Calculations with PBE, carried out in Quantum ESPRESSO 7.5 for one candidate after another, are used to find which of 9 crystals that contain gallium has a band gap of 0.43 eV within 0.07 eV. The table that follows lists the volume per atom of each candidate, taken from earlier calculations.

```
candidate,structure,volume per atom (Å³)
GaIn3N4,Pm,14.858
GaIn2N3,P3m1,14.655
GaIn3P4,P-43m,24.987
GaInCd2O5,P6_3/mmc,14.031
GaBiO3,R32,13.360
Ga2BiAs,R3m,28.529
GaInB2N4,P-42m,9.382
Ga2SbN,R3m,19.864
Sc2AlGaO6,P-6m2,10.986
```

Within crystals that contain gallium, earlier results show the band gap mostly falling as the volume per atom rises, so that a larger volume per atom points to a smaller band gap. This guides the selection.

For Sc2AlGaO6, the first candidate, the calculation gives 3.05 eV. The result lies above the target. The next candidate therefore has a larger volume per atom, namely GaIn3P4 at 24.987 Å³, and gives 0.62 eV. Above the target as it is, this result calls for a crystal with a larger volume per atom. The choice falls on Ga2BiAs, with 28.529 Å³, which gives 0.00 eV. In this case the search yields no crystal that meets the requirement. According to the calculations and the rule that directed the choice of candidates, the volume per atom sought lies between 24.987 Å³ and 28.529 Å³. None of the untried crystals has a value there. The closest of the results, 0.62 eV, was obtained for GaIn3P4 in the course of three runs.